### Tuning the surface energy of BaSi2 (CdI2 type) by thickness of a film with (11-20) faces

The aim is to find the thickness of a film with (11-20) faces at which BaSi2 (CdI2 type) has a surface energy of 0.587 J/m², within 0.007 J/m². Method: PBE in the unnamed code. The available settings are 4.1, 6.1, 8.2 and 10.2 Å, and no others can be run.

First run: 6.1 Å, result 0.542 J/m². The value is below the target. With one run the direction is unknown, so a second run follows at 10.2 Å. It gives 0.452 J/m². Moving the other way, to 4.1 Å, gives 0.590 J/m², after the last step led away from the target. This meets the target of 0.587 J/m²: 4.1 Å gives 0.590 J/m².